Using rev-vdW-DF2 in CP2K, the biaxial strain in the (0001) plane is varied until the mean nearest-neighbour distance of ScAgSe2 (P-3m1) lies within 0.001 Å of 2.777 Å. Only the settings -0.75, 0, +0.75 and +1.5 % were available for the runs.

The first run, at 0 %, gives 2.761 Å.

It is known that stretching a crystal usually moves its atoms apart. With the current value too low, this points to +1.5 %, and the result there is 2.777 Å.

With this value inside the tolerance, the search stops after two runs.